**Searching crystals that contain molybdenum for a target density**

We search 13 crystals that contain molybdenum for one with a density of 5.9 g/cm³, within 0.3 g/cm³, computing candidates one by one with PBE in VASP 6.6.1.

Below, every candidate appears with its known mean atomic mass.

| candidate | structure | mean atomic mass (u) |
|---|---|---|
| CdMo | P4/nmm | 104 |
| Ga3Mo | Cu3Au type | 76 |
| ZnMo3 | P6_3/mmc | 88 |
| MoP3 | Fm-3m | 47 |
| MoH6 | Fm-3m | 15 |
| MoGe | NiAs type | 84 |
| GaMo | zinc blende | 83 |
| MoSi7 | P-43m | 37 |
| HfMoTe6 | P312 | 130 |
| ReMoS4 | I422 | 68 |
| LiMg6Mo | R-3m | 31 |
| VMo3S8 | R-3m | 50 |
| MoH6 | P-3m1 | 15 |

Among crystals that contain molybdenum, a higher mean atomic mass has mostly gone with a higher density in earlier results, and the search uses this as a guide. The first candidate is MoGe, with a density of 8.7 g/cm³. The value lies above the target. Next is MoP3, whose mean atomic mass of 47 u is lower, and it gives 5.8 g/cm³. The search is therefore over: this crystal meets 5.9 g/cm³.